Effect of share of Na replaced by Li on the mean nearest-neighbour distance of Na2CO3 (P6_3/mmc)

The aim is the share of Na replaced by Li giving Na2CO3 (P6_3/mmc) a mean nearest-neighbour distance of 1.6834 Å, within 0.0040 Å, found by PBEsol calculations in CP2K 2026.2. The computed data cover only the settings 0, 25, 50, 75 and 100 %.

At 50 % the result is 1.6751 Å.
The value is too low, and one run does not show which way to go, so 25 % is tried next: 1.6860 Å.
As this lies within the tolerance, no further runs are needed. The search took two runs.
Interpolation between the runs places the exact value of 1.6834 Å at about 31.0 %.